**Selecting crystals that contain gallium by band gap**

Which of 11 crystals that contain gallium has a band gap of 1.380 eV, within 0.100 eV? The band gap is calculated with PBE in CP2K, one candidate at a time. The geometries were relaxed with LDA prior to these calculations. The candidates and their mean atomic masses, known in advance:

| candidate | mean atomic mass (u) |
|---|---|
| Al3GaO6 (R3) | 24.67 |
| GaAlSb2 (Cm) | 85.06 |
| Ga3AsP2 (P3m1) | 57.67 |
| AlGa2As3 (P3m1) | 65.20 |
| GaAgTeSe (I2_12_12_1) | 96.04 |
| AlGa2P3 (P3m1) | 43.23 |
| AlGa2Sb3 (P3m1) | 88.62 |
| GaIn2AsP2 (Imm2) | 72.71 |
| GaInNi4 (P-6m2) | 69.89 |
| AlGa2N3 (P3m1) | 34.74 |
| Ga2In2As3P (R3m) | 78.10 |

Within crystals that contain gallium, earlier data link a higher mean atomic mass with a smaller band gap in most cases. This guides the choice, and the rule is not applied beyond crystals that contain gallium.

Al3GaO6 comes first and gives 5.093 eV.

The next candidate, Ga2In2As3P, has a higher mean atomic mass of 78.10 u and gives 0.000 eV.

A straight line through the last two results puts the target at a mean atomic mass of about 63.62 u. AlGa2As3 comes nearest among those left (65.20 u) and gives 0.918 eV.

Linear estimate: a mean atomic mass of about 58.71 u. The nearest remaining candidate, Ga3AsP2 (57.67 u), gives 1.341 eV.

The value lies within the tolerance, so this crystal is the answer to the search.